# Selecting from crystals that contain iodine by effective hole mass

The search covers 10 crystals that contain iodine, with an effective hole mass of 0.26 mₑ, within 0.04 mₑ, as the aim. One candidate at a time is calculated with PBEsol in CP2K. For each candidate the band gap is known from earlier calculations and appears in the following table.

```
candidate	structure	band gap (eV)
In3IBr2	P-6m2	0.7
Mg4AsI5	P-62m	0.8
Ca2I3Br	C2/m	3.3
Ca2I2O	Cmmm	1.6
Cu2IBr	R3m	0.3
Cs2SnPbI6	P4/mmm	0.6
K4ICl3	Pm-3m	4.4
CsNaI2	P-3m1	3.3
Li3ICl2	I4/mmm	4.4
K3IBr2	P-6m2	3.3
```

For crystals that contain iodine, earlier results show that a larger band gap mostly goes with a larger effective hole mass, and this guides the choice.

First, CsNaI2 is calculated, giving 0.85 mₑ. Since the result is too high, Mg4AsI5 is taken next, with its smaller band gap of 0.8 eV. It gives 0.77 mₑ. Too high. Moving to a smaller band gap, the next candidate is Cu2IBr (0.3 eV), which gives 0.28 mₑ. This crystal matches the target, and the search ends here.